Target: a density of 4.89 g/cm³ (tolerance 0.01 g/cm³) for BaSe (rock salt), to be reached by adjusting the biaxial strain in the (001) plane. Method PBE, code GPAW. No settings other than -1.5, -0.75, 0, +0.75 and +1.5 % can be run.

The first run, at 0 %, gives 4.83 g/cm³.

The search moves to −0.75 %, because the value is too low and stretching a crystal usually lowers its density. At −0.75 % the result is 4.89 g/cm³. This matches the target within tolerance. Two runs in total.